I wanted one of 15 crystals that contain titanium with a density of states near the Fermi level of 0.353 states/eV per atom, within 0.040 states/eV per atom. The candidates were calculated one by one with PBEsol in VASP 6.6.1.

Earlier calculations give the following mean nearest-neighbour distance for the candidates:

```
candidate	structure	mean nearest-neighbour distance (Å)
TiAl3Co3W	R-3m	2.5881
Ti2PdIrSi4	Pm	2.4142
TiCo6Mo	P-6m2	2.4351
TiTaCoRu	P4mm	2.6065
HfTi2Nb2N5	R-3m	2.1505
TiV	I4_1/amd	2.6643
TiMoN2	R3m	1.9459
TiPtSiP	P4/nmm	2.5738
ZrTi2N3	Immm	2.1211
TiCuO2	R-3m	1.9005
Ti7V	P-6m2	2.7932
TiGa3N4	Pm-3m	2.1267
TiAlC2	R-3m	2.1363
Hf3TiN2	Amm2	2.1486
Ti2TaC2N	P-3m1	2.1497
```

Among crystals that contain titanium, the earlier data show mean nearest-neighbour distance and density of states near the Fermi level mostly rising together: a larger mean nearest-neighbour distance usually means a higher density of states near the Fermi level. The choice of candidates follows that. TiAl3Co3W comes first, at 0.667 states/eV per atom. That's above the target. Next is Ti2PdIrSi4, whose mean nearest-neighbour distance is smaller at 2.4142 Å, and it gives 0.447 states/eV per atom. Since the result is above the target, I picked a crystal with a smaller mean nearest-neighbour distance, HfTi2Nb2N5 with 2.1505 Å, and got 0.353 states/eV per atom. It's within the tolerance, so this is the one. Total: three runs.